We seek the thickness of a film with (111) faces at which Fe (bcc) attains a net spin moment per atom of 2.564 μB to within 0.010 μB, determining it through PBE calculations in VASP. In practice this question can only be addressed at 4.9, 7.3, 9.8 and 12.2 Å, since these are the only settings at which runs are possible.

At 12.2 Å, the initial calculation yields 2.403 μB.

A value that is too low at the very end of the range leaves only the settings on one side to be tried, and the search accordingly moved to 7.3 Å, where the result was 2.559 μB. The result is therefore close enough to the target, and the search concluded after two runs.